We want the biaxial strain in the (001) plane at which PbTiO3 (P4mm) has a mean nearest-neighbour distance of 2.0015 Å, within 0.0020 Å. The calculations for this are done with LDA in CP2K. We can only run the calculations at the following settings: -3, -1.5, 0, +1.5 and +3 %. Values in between are not available.

The first run, at 0 %, gives 1.9818 Å. The current result is too low. We can use what we know, namely that stretching a crystal usually moves its atoms apart, to pick +3 % as the next setting. It gives 2.0077 Å. The target lies between the results at 0 % and +3 %, so the next run is at +1.5 %, which lies between them. It gives 1.9965 Å. The settings +1.5 % and +3 % are neighbours, and the target of 2.0015 Å lies between their results, but neither result is within the tolerance. The closest is +1.5 %, with 1.9965 Å. A straight line between the two results reaches the target at about +2.2 %.